Finding a crystal with a set longitudinal speed of sound among crystals that contain caesium

Which of these 13 crystals that contain caesium has a longitudinal speed of sound of 2.1 km/s, within 0.1 km/s? To answer that, the candidates were calculated one at a time with PBE in Quantum ESPRESSO.

Earlier calculations give the mean nearest-neighbour distance for every candidate, listed here:

| candidate | mean nearest-neighbour distance (Å) |
|---|---|
| CsK3F4 (Pm-3m) | 2.8203 |
| CsSrF3 (cubic perovskite) | 2.6099 |
| Cs3NbO8 (I-42m) | 1.9304 |
| CsRbSnCl6 (F-43m) | 2.7589 |
| Cs2NaInF6 (Fm-3m) | 2.3691 |
| CsTlBr2 (P-3m1) | 3.4888 |
| CsRbClF (P4mm) | 2.9432 |
| CsCaF3 (cubic perovskite) | 2.4785 |
| CsNa3F4 (Pm-3m) | 2.6628 |
| Cs2GeF6 (Fm-3m) | 2.1595 |
| Cs8BaPbBr12 (R-3) | 3.3467 |
| CsMnF3 (cubic perovskite) | 2.3738 |
| CsRbSnBr6 (F-43m) | 2.9401 |

A helpful pattern from earlier work on crystals that contain caesium is that those with a larger mean nearest-neighbour distance mostly have a lower longitudinal speed of sound. We can use that to decide which candidate to try.

I started with CsNa3F4, which gives 4.1 km/s. Too high, so the next choice is a crystal whose mean nearest-neighbour distance is larger. That is Cs8BaPbBr12, at 3.3467 Å, and it comes out at 2.1 km/s. That is close enough to 2.1 km/s, so the search stops with this crystal.